Goal: find the biaxial strain in its plane at which WSeS (single layer) has a mean nearest-neighbour distance of 2.4652 Å (±0.0010 Å). All runs used PBE in GPAW 26.7.0. Runs are only available at 0, +0.8, +1.6 and +3.2 %.

First run at +0.8 %, result 2.4704 Å.

Stretching a crystal usually moves its atoms apart. With the current value too high, that points to 0 %, and the run there gives 2.4650 Å.

Close enough to 2.4652 Å, so that ends the search after two runs.